## Setting the pressure to match a wanted lattice parameter c for Nb2Ru9Mo (P4/mmm)

We want to find the pressure at which Nb2Ru9Mo (P4/mmm) has a lattice parameter c of 11.6508 Å, give or take 0.0060 Å. The runs use MACE-MPA-0 in MACE. The settings available for a run are 0, 2, 4 and 6 GPa, and nothing in between.

The first run, at 0 GPa, gives 11.7268 Å. We know that pressure usually shortens the lattice parameters. With the current value too high, the workflow steps to 2 GPa and obtains 11.6959 Å. A linear estimate from the last two runs suggests 4.9 GPa. The nearest setting on offer is 4 GPa, and it gives 11.6665 Å. A straight line through the last two runs reaches the target at about 5.1 GPa. The nearest available setting is 6 GPa, which gives 11.6382 Å. This search finishes without a setting inside the tolerance. The target of 11.6508 Å sits between the results of the neighbouring settings 4 GPa and 6 GPa. The better of the two is 6 GPa, giving 11.6382 Å, and a straight line between them meets the target at roughly 5.1 GPa.

Every run so far appears in the table below, in the order in which it was made.

\begin{tabular}{lr}
\hline
pressure (GPa) & c (Å) \\
\hline
0 & 11.7268 \\
2 & 11.6959 \\
4 & 11.6665 \\
6 & 11.6382 \\
\hline
\end{tabular}